**Searching crystals that contain caesium for a chosen band gap**

The goal here is to find, among 9 crystals that contain caesium, a crystal with a band gap of 7.031 eV, within 0.100 eV. Each candidate is calculated separately with PBE in Elk. For the structure relaxation, PBEsol was used, which is not the method behind the values shown here. We already have the mean atomic mass for all candidates, as listed below.

| candidate | structure | mean atomic mass (u) |
|---|---|---|
| Cs2IF | P4/mbm | 102.93 |
| CsRbPtI6 | F-43m | 130.54 |
| CsYF4 | R-3m | 49.63 |
| CsGeI3 | R3m | 117.25 |
| CsAgF2 | P4/mmm | 69.69 |
| Cs2SnCl6 | Fm-3m | 66.36 |
| Cs2PtH6 | Fm-3m | 51.88 |
| CsHgF3 | cubic perovskite | 78.10 |
| Cs2LiInCl6 | Fm-3m | 60.03 |

For crystals that contain caesium, a higher mean atomic mass has mostly gone together with a smaller band gap in earlier results, and this helps us decide which candidate to try.

We begin with CsHgF3. Its band gap comes out as 0.661 eV. That is too low. Moving to a lower mean atomic mass, we take CsYF4, whose mean atomic mass is 49.63 u. Its result is 7.078 eV. That is close enough to 7.031 eV, and the search among the crystals is complete.